Calculations with PBEsol in Quantum ESPRESSO show at which share of Se replaced by Te the volume per atom of PbSe (rock salt) comes to 29.791 Å³, within 0.200 Å³. Only the settings 0, 25, 50, 75 and 100 % are available for runs.

The search begins at 75 %, with a result of 32.112 Å³. This lies above the target. To learn which way to go, a second run follows at 100 %. It yields 33.303 Å³. A straight line through the last two runs reaches the target at about 26 %. The nearest available setting is 25 %. It gives 29.670 Å³. This is close enough to the target of 29.791 Å³. The search stops here.